For PtSe2 (single layer) we are looking for the strain along the line at right angles to a shortest lattice vector under uniaxial stress that gives a minimum direct gap of 2.14 eV, with a tolerance of 0.01 eV. The calculations use GLLB-SC in GPAW 26.7.0. One thing to keep in mind is that the structures were relaxed with PBEsol before these calculations were done. Keep in mind that runs are possible only at 0, +1, +2 and +4 %, and at no other setting.

At 0 %, our first calculation comes out at 2.21 eV. Starting at the edge of the available settings gave a value above what we want. Nothing lies past that edge, so the search can only continue inward, with +2 %. That run gives 2.08 eV.

From the last two runs, a linear estimate says about +1.1 %. We go to +1 %, as close as we can get, and the result is 2.15 eV. That is within the tolerance, and the search stops after three runs.